**Effect of strain along [1-100] under uniaxial stress on the minimum direct gap of Sc3InN4 (R-3m)**

This search finds the strain along [1-100] under uniaxial stress that brings the minimum direct gap of Sc3InN4 (R-3m) to 1.595 eV, with a tolerance of 0.005 eV. All runs were done with PBE in VASP. For this question, the choice is limited to 0, +1.2, +2.4 and +3.6 %, since those are the only settings at which runs are possible.

A first calculation at 0 % returns 1.656 eV. Starting from an extreme setting, the first result was too high. Settings on that side are exhausted by definition, so we move inward to +2.4 %. The result there is 1.592 eV.

This is acceptably close to the target of 1.595 eV, so the search is complete. An interpolation between the runs places an exact 1.595 eV at about +2.29 %.